**Search for a given density of states near the Fermi level among crystals that contain aluminium**

The search looked for a density of states near the Fermi level of 0.420 states/eV per atom, within 0.020 states/eV per atom, among 9 crystals that contain aluminium. Each candidate was calculated in turn in GPAW 26.7.0 at the LDA+SOC level. The calculations used structures previously relaxed with r2SCAN.

Each candidate's mean atomic mass had been known before the search and is given here.

```
candidate           mean atomic mass (u)
AlWMo (I4mm)                      102.26
Al4CuRu (C2/m)                     45.42
TiTaNbAl5 (P4/mmm)                 57.08
AlWMo2 (Ama2)                     100.68
TiTaAl5W (P4/mmm)                  68.45
Al4CuRh (C2/m)                     45.73
ZrTiTaAl5 (P4/mmm)                 56.87
NbAlRu6 (P4/mmm)                   90.79
Al4CuRu (Cmmm)                     45.42
```

The search was guided by a trend seen earlier for crystals that contain aluminium: where the mean atomic mass was higher, the density of states near the Fermi level was mostly higher as well.

Al4CuRu (C2/m) was calculated first. Its density of states near the Fermi level was 0.223 states/eV per atom.

To raise the value, ZrTiTaAl5 was calculated next, its mean atomic mass being 56.87 u and thus higher. The result was 0.407 states/eV per atom.

This was the crystal sought, and the search ended after two runs.